Which of 11 crystals that contain titanium has a basal-plane phonon-limited resistivity at 300 K of 41 μΩ cm, within 1 μΩ cm? We calculate the basal-plane phonon-limited resistivity at 300 K one candidate at a time with r2SCAN in the unnamed plane-wave code. The candidates and their Drude plasma energy, as found in earlier calculations, are these:

```
candidate  structure  Drude plasma energy (eV)
TiCu          P4/nmm                      4.31
Ti2N          rutile                      3.91
Ti2CuMo       P4/mmm                      4.80
TiTaVN3          P-6                      3.18
Ti2AlMo       P4/mmm                      4.17
Ti2SiN           R3m                      4.81
TiVSi         P4/nmm                      3.96
Ti2NiW        P4/mmm                      4.89
TiAl          P4/mmm                      4.98
TiNbCN           R3m                      6.52
Ti3Zn2W       P4/mmm                      3.45
```

We choose candidates with one rule in mind: in earlier results for crystals that contain titanium, those with a higher Drude plasma energy mostly had a lower basal-plane phonon-limited resistivity at 300 K. The first candidate is Ti2CuMo, with a basal-plane phonon-limited resistivity at 300 K of 33 μΩ cm. That's too low, so next is a crystal with a lower Drude plasma energy: Ti2AlMo, at 4.17 eV. It gives 24 μΩ cm. Ti2AlMo does not follow the rule of thumb: its result lies further from the target. Other things besides the Drude plasma energy matter, and the search continues. Because the result is too low, TiTaVN3 is calculated next. Its Drude plasma energy of 3.18 eV is lower, and it yields 42 μΩ cm. The result is close enough to 41 μΩ cm, so we have found the crystal we were after.